The aim is to find, among 9 crystals that contain zirconium, a crystal whose net spin moment per atom is 0.30 μB, to within 0.02 μB. Candidates are calculated one after the other using PBE+U in VASP 6.6.1.

The table below lists the volume per atom of each candidate, taken from earlier calculations.

| candidate | volume per atom (Å³) |
|---|---|
| GdZrCo12P7 (P-6) | 11.85 |
| Ba2ZrMnO6 (Fm-3m) | 13.53 |
| ZrTlCoF7 (Cmcm) | 15.08 |
| ZrFeO3 (R3c) | 12.09 |
| NaZr2CoF11 (C2/m) | 14.74 |
| KZrFeF7 (Cmcm) | 15.14 |
| RbZrFeF7 (Cmcm) | 15.51 |
| CsZrFeF7 (Cmcm) | 16.14 |
| GdZr2F11 (Ibam) | 15.28 |

In earlier results for crystals that contain zirconium, the ones with a larger volume per atom mostly had a larger net spin moment per atom as well. This serves as a guide for the search.

1. The first candidate is RbZrFeF7, and its net spin moment per atom comes out as 0.40 μB.
2. To bring the value down, a crystal with a smaller volume per atom is needed. NaZr2CoF11, with a volume per atom of 14.74 Å³, gives 0.20 μB.
3. A linear estimate from the last two results points to a volume per atom of about 15.12 Å³. KZrFeF7, at 15.14 Å³, is the nearest of those left, and its result is 0.40 μB.
4. Drawing a straight line through the two latest results, the target should lie near a volume per atom of 14.94 Å³. The closest remaining candidate is ZrTlCoF7 (15.08 Å³), which yields 0.30 μB.

The result falls within the tolerance, so this crystal is the answer and no more candidates need checking.